The goal is the share of Cd replaced by Zn at which CdS (wurtzite) has a band gap of 3.14 eV, to within 0.06 eV. Each run uses PBE0 in VASP. Before these calculations, each structure was relaxed with PBE. Runs are possible only at 0, 33.3, 66.7, 83.3 and 100 %.

At 0 %, the result is 2.85 eV. The result is too low, and the first run sat at the edge of the range. So only one direction is left. Running 66.7 % gives 3.54 eV.

Assuming a straight line through the last two runs, the target falls at about 28 %. The nearest setting, 33.3 %, gives 3.15 eV. That is within the tolerance, so no further run is needed. Total: three runs.